# Search over strain along [001] under uniaxial stress for the target transverse strain of Si4Ge5Sn (I-4)

For Si4Ge5Sn (I-4), we vary the strain along [001] under uniaxial stress and calculate the transverse strain with LDA in CP2K until it meets 0.48 %, within 0.04 %. The search is limited to the settings -1.6, -0.8, +0.8 and +1.6 %.

Starting at +0.8 %, the calculation gives −0.21 %. The value so far is too low. Since a crystal that is stretched in one direction usually shrinks across it, the search moves to −1.6 %, which gives 0.45 %. That is within the tolerance, which ends the search after two runs.